This experiment searches 16 crystals that contain sodium for a volume per atom of 12.06 Å³, with a tolerance of 1.00 Å³. The volume per atom of each candidate is obtained separately with r2SCAN in the unnamed plane-wave code.

Known mean atomic mass of the candidates:

| candidate | mean atomic mass (u) |
|---|---|
| NaH (NiAs type) | 12 |
| Na2GaCd (P6_3/mmc) | 57 |
| Na2IBr (R-3m) | 63 |
| Na3SBr (Pm-3m) | 36 |
| NaFe2P2 (P-3m1) | 39 |
| NaSnF3 (cubic perovskite) | 40 |
| NaHgF3 (cubic perovskite) | 56 |
| NaSnI3 (cubic perovskite) | 104 |
| NaTlS2 (P-4m2) | 73 |
| NaSrBr3 (cubic perovskite) | 70 |
| NaPbF3 (cubic perovskite) | 57 |
| NaFeN (P6_3mc) | 31 |
| NaCdCl3 (cubic perovskite) | 48 |
| NaH (zinc blende) | 12 |
| NaI (rock salt) | 75 |
| NaF (NiAs type) | 21 |

Earlier work on crystals that contain sodium shows that a higher mean atomic mass is mostly found together with a larger volume per atom, and this is used to direct the search.

The search starts with Na2IBr, which gives 29.92 Å³.

Above target. Next: NaF, lower mean atomic mass (21 u). Result: 12.17 Å³.

That identifies the crystal in question, and the search stops here.